## Finding the pressure that gives AlH3 (R-3c) a chosen minimum optical phonon frequency

Suppose we want the minimum optical phonon frequency of AlH3 (R-3c) to be 296.78 cm⁻¹, within 1.00 cm⁻¹. At which pressure does this happen? We find out through calculations with PET-MAD-S 1.6+D3(BJ), run in UPET. Only 0, 1.5, 3 and 4.5 GPa are available as settings for the runs, and any answer must be chosen from among them.

The first run is made at 1.5 GPa and gives a value of 300.24 cm⁻¹.
The value is above the target. Since one run does not show the direction, we try 3 GPa next and get 296.63 cm⁻¹.
That result is close enough to the target, 296.78 cm⁻¹, and the search ends after two runs.
Between the runs, the value would pass through exactly 296.78 cm⁻¹ at about 2.94 GPa, according to interpolation.